The question is which strain along [111] under uniaxial stress brings the lattice thermal conductivity at 300 K of InP (zinc blende) to 69.8 W/(m K), within 0.1 W/(m K). Calculations with PET-MAD-S 1.6 in UPET 0.3.1 answer it. Runs are possible only at -1.5, -1, -0.5 and 0 %.

The search starts at 0 %. The result is 71.8 W/(m K). The first setting lay at the edge of the range. The resulting value was too high. The search could only continue in one direction. It continued with -1 %. The value there is 69.9 W/(m K). This is within the tolerance. The search ends.